# Locating a required minimum direct gap among crystals that contain barium

Exercise: which of 12 crystals that contain barium has a minimum direct gap of 6.7 eV, within 0.1 eV? The minimum direct gap is calculated with PBE0@PBE in GPAW, one candidate at a time. Before these calculations, the crystal structures were relaxed with PBE.

The mean atomic mass of each candidate is already known:

```
candidate          structure  mean atomic mass (u)
BaSnO2                   R3m                 72.01
BaCaYNbO6              F-43m                 45.52
Ba3Nb2PbO9          P6_3/mmc                 63.27
Ba2HgB2O6               R-3m                 53.90
BaHgO2                  R-3m                 92.48
BaCaYPO6               F-43m                 39.33
BaSrZr2O6               Pmm2                 50.34
Ba2CaHf3O9            P4/mmm                 66.28
Ba3SrO4                Pm-3m                 70.45
BaZrO3      cubic perovskite                 55.31
Ba4HfO6                 R-3c                 74.89
BaSrZr2O6               Amm2                 50.34
```

Earlier results for crystals that contain barium show mean atomic mass and minimum direct gap mostly moving in opposite directions: a higher mean atomic mass, a smaller minimum direct gap. The next candidate is chosen accordingly. The first candidate is Ba3SrO4, with a minimum direct gap of 4.4 eV. Too low, so the next pick has a lower mean atomic mass: BaCaYNbO6, 45.52 u, giving 5.5 eV. To bring the value up, we choose a lower mean atomic mass. BaCaYPO6 has 39.33 u and gives 7.1 eV. The results so far and the rule guiding the search place the mean atomic mass of the wanted crystal between 39.33 u and 45.52 u. No untried candidate lies in this range, so the search ends without a match. The closest result was that of BaCaYPO6, at 7.1 eV.